### Screening crystals of space group Pmmm for a target maximum atomic spin moment

Task: find which of 12 crystals of space group Pmmm has a maximum atomic spin moment of 3.930 μB, within 0.100 μB. Maximum atomic spin moment is calculated one candidate at a time with PBEsol in SIESTA 5.4.2. The density of states near the Fermi level of each candidate is known from earlier calculations and is listed below.

```
candidate  DOS within 0.2 eV of the Fermi level (states/eV per atom)
Ni3Au                                                          1.444
InNi3                                                          1.141
Co2Ni3Pt3                                                      1.383
FePd2Pt                                                        0.915
MnFe2Ni3                                                       1.056
Mn2Ni3Pt3                                                      0.956
MnFeNiPd                                                       1.020
FeNiPt2                                                        1.047
Ni3Pd2Pt3                                                      1.648
Mn2FePd3                                                       0.713
SrCaMn2O5                                                      0.119
Fe3Co3Pt2                                                      0.992
```

Earlier results for crystals of space group Pmmm mostly pair a higher density of states near the Fermi level with a smaller maximum atomic spin moment. The next candidate is chosen on that basis. First run: Fe3Co3Pt2, giving 2.787 μB. Mn2FePd3 follows, chosen for its lower density of states near the Fermi level of 0.713 states/eV per atom. Result: 3.881 μB. The target is met within the tolerance, and this crystal ends the search.